The biaxial strain in the (0001) plane that gives Sc3GaO6 (R3) a chosen minimum direct gap

At which biaxial strain in the (0001) plane does the minimum direct gap of Sc3GaO6 (R3) reach 5.022 eV? A deviation of 0.020 eV is allowed. The runs use r2SCAN+rVV10 in VASP. The geometries were not relaxed in this step. They had been relaxed with r2SCAN before. The settings at which a calculation may be performed are restricted to -2, -1, 0, +1 and +2 %.

A first calculation at 0 % gives 4.960 eV.

This is too low. One run does not show which way to go. So the second run is at −1 %. It gives 5.015 eV.

The value is close enough to the target. No further runs are needed.